Here the target is a volume per atom of 22.173 Å³ for As2Se3S11 (P-1), within 0.030 Å³, and the quantity we vary is the strain along [001] under uniaxial stress. Calculations are done with PBE+D3(BJ) in VASP 6.6.1. Keep in mind that calculations are available only at -1.6, -0.8, 0, +0.8 and +1.6 %, so the answer has to be one of these settings.

The first run, at 0 %, gives 22.426 Å³. So far the result is too high. Recall that stretching a crystal usually gives it more volume. Following that, we try -1.6 % next and obtain 22.164 Å³. This meets the target of 22.173 Å³ within the tolerance, so no further runs are needed.